The transverse strain of SiC (P6_3mc) is to reach -0.216 % within 0.020 %. The strain along [1-100] under uniaxial stress needed is found by calculations with LDA in CP2K 2026.2. Of all settings, only -1.6, -0.8, +0.8 and +1.6 % can be used for runs.

At -0.8 % the value is 0.114 %.

It is known that a crystal that is stretched in one direction usually shrinks across it. With the value too high, this favours +0.8 %, which gives -0.110 %.

A straight line through the last two runs reaches the target at about +1.56 %. The nearest available setting, +1.6 %, gives -0.215 %.

That matches -0.216 % within tolerance, and the search stops here, after three runs.